## The band gap of crystals that contain indium: a search for a given value

Calculations with r2SCAN in VASP 6.6.1 were made, one candidate at a time, to find which of 10 crystals that contain indium reached a band gap of 1.355 eV, within 0.100 eV. The crystal structures had been relaxed with PBEsol before these calculations were made.

Each candidate's mean atomic mass was available in advance and is shown in the table below.

| candidate | structure | mean atomic mass (u) |
|---|---|---|
| GaInTl2Se4 | P2/m | 114 |
| In2Ag3Au | P-6m2 | 125 |
| AlInSe3 | P6_3/mmc | 76 |
| ScAl2InN4 | Cm | 34 |
| Li2TaNb3In2N8 | C222 | 51 |
| Sc2AlInO6 | R3 | 33 |
| Ga3InN4 | P-43m | 48 |
| In3NiAu2 | P3m1 | 133 |
| InAg | P4/mmm | 111 |
| Sc2InN3 | Immm | 41 |

Among crystals that contain indium, earlier results had shown that a higher mean atomic mass was mostly accompanied by a smaller band gap. I used this to choose the next candidate.

First, Sc2AlInO6 was calculated, with a result of 4.227 eV.

Since the result was too high, the next candidate was chosen with a higher mean atomic mass. This was GaInTl2Se4 (114 u), which gave 0.000 eV.

A straight line through the last two results gave about 88 u for the mean atomic mass at the target. The candidate left closest to this was AlInSe3, at 76 u, and it gave 0.359 eV.

The result was too low. A candidate with a lower mean atomic mass was therefore chosen, Ga3InN4 at 48 u, and it gave 1.386 eV.

This crystal met the target within the tolerance, which concluded the search after four runs.